# Searching over the thickness of a film with (10-10) faces for a wanted electron affinity of MgTe (NiAs type)

This search concerns MgTe (NiAs type). We want its electron affinity to come to 4.21 eV, within 0.02 eV, by choosing the thickness of a film with (10-10) faces. Each setting is calculated with r2SCAN in the unnamed code. Only a fixed set of settings is available. These are 7.2, 10.9, 14.5 and 18.1 Å.

At 10.9 Å, the first run gives 4.06 eV. The value is too low. To find the direction, we try 18.1 Å. This gives 4.30 eV. One result at 10.9 Å and one at 18.1 Å enclose the target. The next setting, 14.5 Å, lies between them. It gives 4.20 eV. The result agrees with 4.21 eV within the tolerance. The search ends after three runs.